For Mg3P2 (Pn-3m), we search for the share of P replaced by As that yields a density of 2.38 g/cm³, allowing a deviation of 0.05 g/cm³. Each trial is a calculation with PBEsol in Quantum ESPRESSO 7.5. A run is possible at each of 0, 25, 50, 75 and 100 %, and these are the only settings we can use.

At 75 %, the initial run gives a value of 2.91 g/cm³. The value so far lies above the target. Since one run cannot show the direction to go, we try 25 % next and obtain 2.38 g/cm³. This lies within the tolerance of the target, so the search ends here.